The search looked for a band gap of 5.9 eV, within 0.3 eV, among 12 crystals that contain aluminium. Each candidate was calculated in turn in VASP at the evGW0@r2SCAN level. All crystals were taken in structures that had already been relaxed with r2SCAN. For all candidates, the mean atomic mass was known beforehand:

```
candidate   structure  mean atomic mass (u)
BaHfAl2O6      P4/mmm                  46.6
GaAl3N4        P6_3mc                  25.8
Al3Ga2As4P       Imm2                  55.1
AlInBAs3           Cm                  62.9
AlGa2Sb3        I-4m2                  88.6
LiAlO2       I4_1/amd                  16.5
AlGa2In2P5        R3m                  55.1
AlGa3O6            R3                  33.2
AlGa2As3        I-4m2                  65.2
Ca2AlAgS4       I-42m                  42.9
Al3GaO6            R3                  24.7
AlGa7N8          P3m1                  39.2
```

Among crystals that contain aluminium, a higher mean atomic mass had mostly gone with a smaller band gap in earlier results. The choice was guided by this. The search began with AlGa2As3, which gave 2.0 eV. The value lay below the target, so AlGa3O6, with a lower mean atomic mass (33.2 u), followed. It gave 6.0 eV. As this crystal met the target of 5.9 eV, it was taken as the result of the search.